**Band gap screening across crystals of space group P222_1**

Which of these 14 crystals of space group P222_1 reaches a band gap of 4.1 eV, to within 0.2 eV? Candidates were calculated one by one, r2SCAN in VASP 6.6.1.

The table lists the volume per atom for each candidate, from previous calculations.

| candidate | volume per atom (Å³) |
|---|---|
| Mg4HfTiO8 | 11.139 |
| CdHgSeS | 27.503 |
| AuPdSn4Bi4 | 27.032 |
| HfSi2GeO8 | 10.327 |
| ScInCu2S4 | 21.056 |
| InTlCu2Se4 | 25.145 |
| GeSnS4 | 26.348 |
| ScInAu2S4 | 24.483 |
| AlGa2InSb4 | 24.518 |
| ScInAg2S4 | 24.377 |
| Ga2AgAuS4 | 21.473 |
| AlGaCu2Se4 | 21.720 |
| Li2ScInS4 | 22.845 |
| Sc2CuAgS4 | 22.434 |

Among crystals of space group P222_1, a larger volume per atom has mostly gone with a smaller band gap in earlier results, so the search uses that. The calculated band gap of CdHgSeS, the first candidate, is 0.3 eV. Since the value is too low, a smaller volume per atom is needed. Mg4HfTiO8, with 11.139 Å³, gives 4.1 eV. That is close enough to 4.1 eV to be within the tolerance, so this crystal is the one sought.